Among 13 crystals that contain copper, one with a quasiparticle mass enhancement within 0.010 of 1.154 is sought. Calculations with PBEsol+DMFT in w2dynamics are run for one candidate at a time. For the crystal structures, a prior relaxation with r2SCAN was used. DMFT describes the paramagnet at 600 K. Earlier calculations give the maximum lasting d-shell moment for every candidate, as listed here.

| candidate | structure | max. lasting moment of a d shell (μB) |
|---|---|---|
| TiCu | P4/nmm | 0.12 |
| Al4CuMo | I4/mmm | 0.00 |
| Al2Ni2Cu3Pt3 | Pm | 0.44 |
| NiCu3Se2S2 | Cmm2 | 0.18 |
| HfCuN2 | I4_1/amd | 0.02 |
| TiCu4Ag | F-43m | 0.30 |
| NiCuPd2Sn4 | C2/m | 0.07 |
| Cu8Ru | I4/mmm | 0.43 |
| TiTaCu | P4/nmm | 0.15 |
| NiCuAu2Sn4 | C2/m | 0.04 |
| TiZnCu2Se2S2 | Ama2 | 0.37 |
| AlCuPd2 | Heusler | 0.02 |
| CuAuPdSn2 | P3m1 | 0.01 |

Guided by earlier results for crystals that contain copper, the search assumes that a larger maximum lasting d-shell moment mostly means a larger quasiparticle mass enhancement. First in line is Al2Ni2Cu3Pt3, with a quasiparticle mass enhancement of 1.802. With the result too high, Al4CuMo follows, having a smaller maximum lasting d-shell moment of 0.00 μB. It gives 1.034. Drawing a straight line through the last two points, the target lies near a maximum lasting d-shell moment of 0.07 μB. The closest candidate left is NiCuPd2Sn4, at 0.07 μB, with a result of 1.075. A straight line through the last two results puts the target at a maximum lasting d-shell moment of about 0.20 μB. Of the remaining candidates, NiCu3Se2S2 comes nearest (0.18 μB), and it gives 1.159. The search ends here, since this crystal meets the target of 1.154.